Using Quantum ESPRESSO with LDA, we vary the pressure for WMoTe3Se (P3m1) until its density comes to 9.46 g/cm³, within 0.02 g/cm³. The available runs cover 0, 1, 2 and 3 GPa and no other settings.

At 0 GPa, the first result is 8.98 g/cm³.

Setting 1 GPa is tried next and gives 9.16 g/cm³. The choice follows from the last result being too low, since pressure raises the density.

From the last two runs, a linear estimate gives 2.7 GPa. At 3 GPa, the closest available setting, the result is 9.45 g/cm³.

That meets the target of 9.46 g/cm³ within the tolerance. The search ends after three runs.